Calculations with rigid-ion Morse, run in LAMMPS, were used to find the strain along [001] under uniaxial stress that brings the uniaxial stress of Mg5Zn2O7 (I4/mmm) to 2.81 GPa, allowing a deviation of 0.60 GPa. For this question the available runs cover -2.4, -1.2, +1.2 and +2.4 % only.

The opening run is made at +2.4 % and comes out at 4.96 GPa. Given that more stretching needs more tensile stress, a result that is too high calls for a move toward -1.2 %. The run there gives -3.17 GPa.

A straight line through the last two runs reaches the target at about +1.4 %. The nearest available setting is +1.2 %, which gives 2.69 GPa. This result lies within the tolerance, and the search ends.